We want the mean nearest-neighbour distance of CoPtO2 (R-3m) to be 1.9307 Å, within 0.0006 Å, and vary the pressure to get there. The calculations use SevenNet-l3i5 in SevenNet. Possible runs are restricted to the settings 0, 5, 10 and 15 GPa.

Run 1 is at 0 GPa. It gives 1.9425 Å. So far the result is too high. From physics we know that pressure usually brings the atoms closer together. Following that, the next run is at 5 GPa, which gives 1.9365 Å. A linear estimate through the two latest runs points to about 9.8 GPa. Taking the nearest setting, 10 GPa, we obtain 1.9330 Å. The linear estimate from the last two runs is about 13.3 GPa. The nearest setting that can be used is 15 GPa. It gives 1.9304 Å. That is close enough to the target 1.9307 Å, and the search ends after four runs.